Which of 13 crystals that contain hafnium has a formation energy of −1.18 eV/atom, within 0.09 eV/atom? I calculate the formation energy with SevenNet-0 in SevenNet, one candidate at a time. The following list shows the mean atomic mass of all candidates, which is available before the search begins.

<table>
<tr><th>candidate</th><th>mean atomic mass (u)</th></tr>
<tr><td>Zr2HfGeO8 (Cm)</td><td>47</td></tr>
<tr><td>HfSnO4 (C2/m)</td><td>60</td></tr>
<tr><td>HfZn2SiO6 (P2_1/c)</td><td>43</td></tr>
<tr><td>HfCoPtSi2 (I-4m2)</td><td>98</td></tr>
<tr><td>HfGeSn2O8 (Cm)</td><td>51</td></tr>
<tr><td>ZrHfS2O2 (Cmmm)</td><td>61</td></tr>
<tr><td>HfSi2O6 (C2)</td><td>37</td></tr>
<tr><td>HfNbN2 (C2)</td><td>75</td></tr>
<tr><td>Hf5N5O2 (C2/m)</td><td>83</td></tr>
<tr><td>RbLaZrHfO6 (Cm)</td><td>59</td></tr>
<tr><td>Hf2TiC3 (I4/mmm)</td><td>73</td></tr>
<tr><td>ZrHfO4 (Pmmn)</td><td>56</td></tr>
<tr><td>SrZrHfPbO6 (I-4)</td><td>66</td></tr>
</table>

Among crystals that contain hafnium, a higher mean atomic mass mostly goes with a higher formation energy, as earlier results show. This tells me which candidate to try.

First I calculate SrZrHfPbO6, which gives −2.94 eV/atom. To bring the value up, I go to a crystal with a higher mean atomic mass: HfCoPtSi2 (98 u). It gives −0.79 eV/atom. Too high, so the next candidate should have a lower mean atomic mass. I pick Hf5N5O2, with 83 u, which gives −2.15 eV/atom. If the results so far and the search rule are right, the wanted crystal has a mean atomic mass between 83 u and 98 u. I find no untried candidate in that range, so I end the search here. The closest I got was HfCoPtSi2, at −0.79 eV/atom, against a target of −1.18 eV/atom.